Among 9 crystals of four elements, I look for one whose minimum direct gap is 1.5 eV within 0.1 eV. Each candidate gets its own PW91 calculation in VASP. I took the structures from an earlier relaxation with PBEsol. For every candidate, the mean atomic mass is known in advance and given below.

```
candidate          mean atomic mass (u)
Zr2CoAuSn2 (R3m)                  112.6
AlAgGe2O6 (R-3)                    37.6
BaSrTi2O6 (Amm2)                   41.7
BaSrHf2O6 (Amm2)                   67.8
Ga2CuAuO4 (P-6m2)                  58.0
CaMg2BiAs (P3m1)                   74.5
MgHg2SeS2 (I-4m2)                  94.8
Ge4PbTe3Se2 (Cm)                  103.8
Ti2Pt2SiGe (R3m)                   97.8
```

For crystals of four elements, earlier results link a higher mean atomic mass to a lower value of minimum direct gap in most cases. I pick candidates with this in mind.

The search begins with BaSrTi2O6. Its minimum direct gap is 2.1 eV. That is too high, so I take a crystal with a higher mean atomic mass next: Ga2CuAuO4, whose mean atomic mass is 58.0 u. It gives 1.5 eV. This is the crystal I was looking for, so the search ends here.